It was to be determined at which strain along [1-100] under uniaxial stress the mean nearest-neighbour distance of Si5SnC6 (R3) comes to 1.9004 Å within 0.0007 Å. Calculations were performed with UPET 0.3.1 at the PET-OMat-S level. No runs can be carried out except at -2.25, -1.5, -0.75 and 0 %.

The search was started at 0 %. The result was 1.9155 Å. A value that is too high has been obtained up to this point. Since stretching a crystal usually moves its atoms apart, the setting -0.75 % is selected next, and the result is 1.9106 Å. A straight line through the last two runs reaches the target at about -2.31 %. The nearest available setting, -2.25 %, was used next and gave 1.9008 Å. The target of 1.9004 Å is thus met within the tolerance, and the search is ended after three runs.

The following table lists every run in the sequence in which it was carried out.

| strain (%) | mean nearest-neighbour distance (Å) |
|---|---|
| 0 | 1.9155 |
| -0.75 | 1.9106 |
| -2.25 | 1.9008 |